Pressure at which AlGaInN3 (Cmc2_1) attains the wanted band gap

At which pressure does the band gap of AlGaInN3 (Cmc2_1) come to 2.666 eV, within 0.010 eV? This is answered by HSE06@PBE calculations carried out in GPAW 26.7.0. Structures relaxed beforehand with PBEsol were used. The settings available for runs are limited to 0, 2.5, 5 and 10 GPa.

The first run, at 10 GPa, gives 2.877 eV. The opening run at the outermost setting gave too high a value. The search was accordingly continued on the only side left, with 2.5 GPa, for which 2.664 eV was obtained.

Since the target is reached within the tolerance, the search is complete. From interpolation between the runs, about 2.57 GPa would give exactly 2.666 eV.